# The maximum zone-centre phonon frequency without LO shift of crystals that contain germanium and the search for a target value

A maximum zone-centre phonon frequency without LO shift of 488.73 cm⁻¹ is wanted, within 20.00 cm⁻¹. The candidates are 9 crystals that contain germanium. Each is calculated in turn, with WC in SIESTA 5.4.2.

For each candidate, volume per atom has already been calculated. The results are given in the table.

```json
[
  {"candidate": "Si2GeSn", "structure": "P3m1", "volume per atom (Å³)": 24.374},
  {"candidate": "Hf2SiGeO8", "structure": "I-4", "volume per atom (Å³)": 9.981},
  {"candidate": "Si4GeC3", "structure": "P-43m", "volume per atom (Å³)": 12.828},
  {"candidate": "ZnGeO2", "structure": "Pmc2_1", "volume per atom (Å³)": 14.665},
  {"candidate": "NiRuGe2", "structure": "P4/mmm", "volume per atom (Å³)": 13.251},
  {"candidate": "BaGeF6", "structure": "R-3m", "volume per atom (Å³)": 13.838},
  {"candidate": "Cd2GePbAs4", "structure": "I-4", "volume per atom (Å³)": 27.717},
  {"candidate": "NaGe2", "structure": "CdI2 type", "volume per atom (Å³)": 23.758},
  {"candidate": "GeSnO4", "structure": "Cmmm", "volume per atom (Å³)": 11.109}
]
```

The choice is guided by earlier results for crystals that contain germanium. In these, a larger volume per atom mostly went with a lower maximum zone-centre phonon frequency without LO shift.

The first candidate is NiRuGe2. Its maximum zone-centre phonon frequency without LO shift comes out as 269.72 cm⁻¹. The value is too low. The next candidate, Hf2SiGeO8, has a smaller volume per atom (9.981 Å³). For it, 837.85 cm⁻¹ is obtained. From a straight line through the last two results, about 11.990 Å³ is expected for the volume per atom. Si4GeC3 is nearest among those left, with 12.828 Å³. It gives 663.28 cm⁻¹. Among the untried candidates, none has a volume per atom between 12.828 Å³ and 13.251 Å³. This interval is where the wanted crystal is expected, given the results so far and the search rule. The search is therefore ended without a hit. The closest value was 663.28 cm⁻¹, for Si4GeC3.